Using LAK in VASP, we will calculate the formation energy of 12 crystals that contain potassium one by one until we find one at -1.0701 eV/atom, allowing a deviation of 0.1000 eV/atom. Since the volume per atom of each candidate was calculated earlier, we can list it right away:

| candidate | structure | volume per atom (Å³) |
|---|---|---|
| K2ZnH4 | I4/mmm | 14.4 |
| KScHf2O6 | Pmm2 | 14.2 |
| K2TaNbO6 | P4/mmm | 13.0 |
| KBiO3 | cubic perovskite | 15.2 |
| K3SbS4 | I-43m | 28.9 |
| KScHf2O6 | Amm2 | 13.9 |
| K2IBr | P4/mmm | 40.0 |
| KBaGeO3F | P-6m2 | 21.5 |
| KLaTeS | R3m | 34.6 |
| KTeCN | Pbcm | 26.0 |
| KYHf2O6 | Amm2 | 13.9 |
| KLaHf2O6 | I-42m | 13.8 |

Since earlier results for crystals that contain potassium show that a larger volume per atom mostly comes with a higher formation energy, the volume per atom gives us a hint about where to look. Starting with KScHf2O6 (Amm2), the calculation yields -3.4811 eV/atom. Because the result is too low, we choose K3SbS4, whose volume per atom of 28.9 Å³ is larger. Its result is -1.1304 eV/atom. That value is close enough to the target of -1.0701 eV/atom, and this crystal is the one the search was after. It took two runs.